The search described here concerns the biaxial strain in the (001) plane at which the volume per atom of BaHgPb (C2/m) attains 34.967 Å³, allowing a deviation of 0.100 Å³. It relies on calculations with r2SCAN, run in VASP. For this purpose, computations are limited to the values 0, +1.5, +3 and +4.5 %.

At +4.5 %, the first run produces a value of 35.738 Å³. It is known that stretching a crystal usually gives it more volume. As the value at this stage is too high, the search proceeds to +3 %, which gives 34.948 Å³. The target is thereby reached within the tolerance, and the search closes after two runs.